# Adjustment of thickness of a film with (001) faces to reach a set work function for NbC (rock salt)

This search determined the thickness of a film with (001) faces at which the work function of NbC (rock salt) equalled 3.90 eV within 0.01 eV, using PBE in CP2K. Only the settings 4.5, 9, 13.4 and 17.9 Å were open to calculation.

Starting at 9 Å, the calculation returned 3.82 eV. The result was too low, and by itself it could not show the direction to take. A run at 17.9 Å followed and gave 3.92 eV.

The runs at 9 Å and 17.9 Å enclosed the target. A run at 13.4 Å, lying between them, gave 3.90 eV. This lay within the tolerance, and no further settings were tried.

Each of the runs described above appears in the table below, in the order in which it was made.

```
thickness (Å)	work function (eV)
9	3.82
17.9	3.92
13.4	3.90
```